**A search among crystals of three elements for a given band gap**

This search looks among 9 crystals of three elements for one with a band gap of 3.345 eV, within 0.200 eV. Candidates are calculated one by one with optB88-vdW in CP2K. The crystal structures were relaxed beforehand with another method, PBEsol. The mean atomic mass is known for all candidates. It is listed below.

| candidate | structure | mean atomic mass (u) |
|---|---|---|
| LiGaTe2 | I-42d | 83 |
| W3MoC4 | Imm2 | 87 |
| Nb3CN2 | I4/mmm | 53 |
| ZrHfO4 | I4_1/a | 56 |
| Si3GeO8 | Immm | 24 |
| ScAlN2 | Cm | 25 |
| Zr2HfN3 | C2/m | 67 |
| HfSnO4 | Cmmm | 60 |
| Ti2TaRu3 | Cmmm | 97 |

For crystals of three elements, earlier results link the mean atomic mass and the band gap. A higher mean atomic mass mostly means a smaller band gap. The choice of candidates follows this rule.

We start with Ti2TaRu3, which gives 0.000 eV.

This is under the target. Next is Nb3CN2, with a lower mean atomic mass of 53 u. The result is 0.000 eV.

The result is below the target. The next choice is Si3GeO8, with a lower mean atomic mass of 24 u. It gives 3.845 eV.

Joining the last two results by a straight line points to a mean atomic mass near 28 u. ScAlN2 is nearest among those left, with 25 u, and gives 3.389 eV.

This is the crystal we were looking for. No more candidates are needed.